The search covers 13 films that contain indium, looking for a surface energy of 0.296 J/m² within 0.050 J/m², and each candidate is calculated individually with PET-OMat-S in UPET. Here are the values of mean nearest-neighbour distance for the candidates, all from earlier calculations:

| candidate | crystal structure | film | mean nearest-neighbour distance (Å) |
|---|---|---|---|
| In3NiAg(11-20) | P3m1 | 9.3 Å | 2.697 |
| GaInSb2(11-20) | P3m1 | 9.1 Å | 2.727 |
| InSnBi(100) | I4mm | 9.0 Å | 3.215 |
| GaInAsP(11-20) | P3m1 | 6.1 Å | 2.436 |
| Y2GaInN4(11-20) | R-3m | 8.4 Å | 2.142 |
| InAs(110) | zinc blende | 6.4 Å | 2.671 |
| InCuO2(11-20) | P3m1 | 8.6 Å | 1.995 |
| VInC2(11-20) | R3m | 5.1 Å | 1.914 |
| In2SeS(100) | Pmn2_1 | 6.1 Å | 2.503 |
| YSc2In2N5(110) | I4mm | 7.0 Å | 2.251 |
| Al2GaInN4(100) | I-4 | 6.8 Å | 1.871 |
| Al4InSb5(11-20) | R3m | 6.6 Å | 2.704 |
| InAgAu3(11-20) | P3m1 | 4.6 Å | 2.816 |

In earlier results for films that contain indium, those with a larger mean nearest-neighbour distance have mostly had a lower surface energy, and this guides the choice here.

1. In2SeS(100) was calculated first and gives a surface energy of 0.494 J/m².
2. As the result lies above the target, the search continues with InAs(110), where the mean nearest-neighbour distance is larger at 2.671 Å, and obtains 0.476 J/m².
3. That is too high, so the next candidate should have a mean nearest-neighbour distance that is larger: InAgAu3(11-20), with 2.816 Å. It gives 0.627 J/m².
4. The result for InAgAu3(11-20) moved away from the target, against the rule of thumb, so the mean nearest-neighbour distance is evidently not all that matters. The search continues regardless. As the result lies above the target, the search continues with InSnBi(100), where the mean nearest-neighbour distance is larger at 3.215 Å, and obtains 0.331 J/m².

Since this meets the target value 0.296 J/m², the search is finished.